Among 12 crystals that contain aluminium, I searched for the one whose estimated Vickers hardness is 3.85 GPa, with a tolerance of 0.30 GPa. I calculated the estimated Vickers hardness for each candidate in turn using PET-OMat-S in UPET 0.3.1. I started from earlier calculations of the mean nearest-neighbour distance, which I collected for all candidates in this table:

\begin{tabular}{lrr}
\hline
candidate & structure & mean nearest-neighbour distance (Å) \\
\hline
Al3GaInSb5 & Pm & 2.7094 \\
Al3GaB2Sb6 & P31m & 2.4703 \\
Al6P5N & P31m & 2.1871 \\
InAlSb2 & P3m1 & 2.7453 \\
Al4GaBN6 & P3m1 & 1.8211 \\
Al4PN3 & Pm & 1.9567 \\
Al2Ga3Sb3P2 & Cm & 2.4870 \\
Al2In3Sb3As2 & Imm2 & 2.6852 \\
Al4In2AsP5 & P3m1 & 2.4238 \\
Al2BAs2P & P3m1 & 2.2529 \\
Al2SbAs & Pmm2 & 2.5481 \\
GaAlAs2 & Pmn2\_1 & 2.4818 \\
\hline
\end{tabular}

Earlier results for crystals that contain aluminium show that those with a larger mean nearest-neighbour distance mostly have a lower estimated Vickers hardness. I used this to guide my choice.

I started with Al2BAs2P, which gave 7.65 GPa.

Because the result was too high, I looked for a larger mean nearest-neighbour distance and chose Al2In3Sb3As2 at 2.6852 Å. I got 3.65 GPa.

I took this crystal as the answer, having made two runs.